The density of Cd2SiSnO6 (R3) depends on the biaxial strain in the (10-10) plane. Using PBEsol in VASP, we search for the setting that brings it to 6.74 g/cm³, within 0.01 g/cm³. Calculations can be carried out only at the following settings: -3.6, -2.4, -1.2 and 0 %.

A first calculation is made at 0 %. The result is 6.65 g/cm³.

It is known that stretching a crystal usually lowers its density. With the present value too low, the search therefore continues with -1.2 %, and the result is 6.74 g/cm³. The result falls within the tolerance, and the search stops after two runs.